Here we search for the biaxial strain in the (001) plane that brings the volume per atom of Al6As5P (Pm) to 22.251 Å³ within 0.100 Å³, using r2SCAN in GPAW. Only -4.5, -3, -1.5 and 0 % can be chosen as settings for a run.

The starting run at -3 % comes out at 21.531 Å³. The current value is too low, and since stretching a crystal usually gives it more volume, we choose -1.5 % for the next run. It yields 22.027 Å³.

We keep going the same way, to 0 %, and obtain 22.529 Å³. No available setting meets the target. The neighbouring settings -1.5 % and 0 % bracket 22.251 Å³, yet neither result is within the tolerance. We keep -1.5 % as the closest, with 22.027 Å³, and note that a straight line between the two results crosses 22.251 Å³ at about -0.8 %.